We searched 12 films with (0001) faces for a work function of 3.7 eV (tolerance 0.1 eV), calculating one candidate after another with PBEsol in VASP 6.6.1. From earlier calculations, the candidates have the following mean nearest-neighbour distances:

```
candidate        crystal structure                     film  mean nearest-neighbour distance (Å)
TaSiGe(0001)                P3_212                    4.4 Å                                2.547
In2Ni2Au(0001)                   –  10 Å, Au at the surface                                2.534
FeCo(0001)                       –   8 Å, Fe at the surface                                2.439
TiOF(0001)                    R-3m                    5.8 Å                                2.083
Mg3Sn(0001)                      –  13 Å, Mg at the surface                                3.096
InGe2(0001)                      –   8 Å, Ge at the surface                                3.015
NaBi3(0001)               P6_3/mmc                   11.2 Å                                3.337
Zr3C2(0001)                   R-3c                    8.0 Å                                2.244
Ni(0001)                       hcp                   12.1 Å                                2.435
Sc2Cd3Ag3(0001)                  –  10 Å, Ag at the surface                                2.863
TlMo3Te3(0001)              P6_3/m                    6.8 Å                                2.761
Ti6SnPb(0001)                    –  10 Å, Sn at the surface                                2.782
```

The choice is guided by earlier results for films with (0001) faces: in these, a larger mean nearest-neighbour distance usually comes with a smaller work function.

The search starts with Ni(0001), giving 5.2 eV. The result is above the target, so we moved to NaBi3(0001), whose mean nearest-neighbour distance is larger at 3.337 Å. It gives 3.7 eV. This meets the target of 3.7 eV, so it is the crystal in question.